**Share of Zr replaced by Hf as a control on the lattice parameter c of Zr2As3P (Pm)**

For Zr2As3P (Pm), the goal is a lattice parameter c of 9.038 Å within 0.001 Å, and the share of Zr replaced by Hf that gives it is sought through PBE calculations in the unnamed plane-wave code. The available settings were limited to 0, 6.25, 12.5 and 25 %.

Starting at 12.5 %, the calculation gives 9.033 Å. Since the value is below the target and a single run gives no direction, a second run follows at 6.25 %, giving 9.038 Å. With this value inside the tolerance, the search stops after two runs.